I want to know at which biaxial strain in the (001) plane the volume per atom of MgZn2CdS4 (I-42m) reaches 21.82 Å³, within 0.02 Å³. I answer this with r2SCAN calculations in VASP 6.6.1. The available runs cover 0, +0.75, +1.5 and +2.25 % and nothing in between.

The first run, at 0 %, gives 21.66 Å³. At this point the value was too low, and it is known that stretching a crystal usually gives it more volume. Following that, I tried +0.75 %, which gave 21.78 Å³. That moved toward the target without reaching it. Next is +1.5 %, further on, which gives 21.88 Å³. I found no setting that works. +0.75 % and +1.5 % are neighbouring settings, and the target of 21.82 Å³ lies between their results, but neither result is within the tolerance. The closer one is +0.75 %, at 21.78 Å³. A straight line between the two results reaches the target at about +1.05 %.